# Finding a target minimum direct gap for SiGe7Sn2C10 (C2) by varying the shear strain between [100] and [001]

Using PBE in VASP, we calculate the minimum direct gap of SiGe7Sn2C10 (C2) at several settings of the shear strain between [100] and [001], looking for the one that gives 1.447 eV within 0.004 eV. Runs are available at 0, +0.75, +1.5 and +2.25 % and at no other settings.

We start at 0 % and get 1.467 eV.

The value from the first run, made at the end of the range, is too high. The remaining settings all lie on one side, so +1.5 % comes next. It yields 1.414 eV.

A straight line through the last two runs reaches the target at about +0.57 %. The nearest available setting is +0.75 %, which gives 1.447 eV.

This is within the tolerance of the target, so the search ends here after three runs.